Finding a crystal with the right band gap among crystals of space group I-42m

Which of 8 crystals of space group I-42m has a band gap of 0.610 eV, within 0.100 eV? We calculate the band gap with HSE06 in VASP, one candidate at a time. Before these calculations, the crystal structures had been relaxed with a different method, PBEsol.

We already have the mean atomic mass for all the candidates, as listed here.

```
candidate   mean atomic mass (u)
CdCu2PbTe4                   120
ZrHf2TiSe8                    94
ZrHf2TiS8                     63
Na2BeSnSe4                    61
Cu2ZnSnSe4                    78
ZrHf2TiO8                     52
ScAl2BiO6                     40
TiCu4S4                       48
```

When we look at earlier results for crystals of space group I-42m, a higher mean atomic mass tends to go with a smaller band gap. That gives us a sensible way to choose.

Our first calculation is for Na2BeSnSe4, with a result of 1.316 eV. Too high. The next candidate should have a higher mean atomic mass, so we take Cu2ZnSnSe4, at 78 u, and get 0.605 eV. This crystal matches the target closely enough, and the search is complete.